Matching a wanted minimum direct gap within crystals of space group Cc

This search runs through 16 crystals of space group Cc one by one. It stops at a minimum direct gap of 4.83 eV, within 0.20 eV. All calculations use GLLB-SC in GPAW 26.7.0. These calculations start from structures relaxed with PBEsol. The table below gives the known mean atomic mass of each candidate.

| candidate | mean atomic mass (u) |
|---|---|
| Ge2SiN4 | 32.77 |
| Al2S3 | 30.03 |
| SiS2 | 30.74 |
| Hf2SiN4 | 63.01 |
| RbCdH2I3O | 74.57 |
| Si2CSO | 23.25 |
| GaCuSeS | 61.08 |
| Cu2GeS3 | 49.32 |
| SiSe2 | 62.01 |
| BaSeS | 82.79 |
| Si3Ge3N8 | 29.59 |
| SiGeN2O | 28.95 |
| BaTeSe | 114.63 |
| Si2GeN4 | 26.40 |
| Ga2SeS2 | 56.51 |
| Ga3AsP2 | 57.67 |

For crystals of space group Cc, mean atomic mass and minimum direct gap tend to move in opposite directions. Earlier results show a higher mean atomic mass mostly paired with a smaller minimum direct gap. This steers the choice.

1. The search starts with SiGeN2O. The result is 6.25 eV.
2. The result is too high. Next is Cu2GeS3, with a higher mean atomic mass (49.32 u). It gives 0.91 eV.
3. A straight line through the last two results points to a mean atomic mass of roughly 34.37 u. Among those left, Ge2SiN4 is nearest with 32.77 u. Its result is 4.34 eV.
4. Linear estimate for the mean atomic mass: about 30.41 u. Nearest remaining candidate: SiS2, at 30.74 u. Result: 4.75 eV.

This crystal fits the requirement. No further candidates are needed.